# Which shear strain between [11-20] and [0001] yields the wanted minimum direct gap in CdSe (wurtzite)

The goal is the shear strain between [11-20] and [0001] at which CdSe (wurtzite) has a minimum direct gap of 0.74 eV, to within 0.01 eV. Each run uses TPSS in VASP. The choice of setting is limited to 0, +2.25, +4.5 and +6.75 %.

A first calculation at +6.75 % gives 0.66 eV. The result is too low, and the first run sat at the edge of the range. So only one direction is left. Running +2.25 % gives 0.74 eV. That is within the tolerance, so no further run is needed. Total: two runs.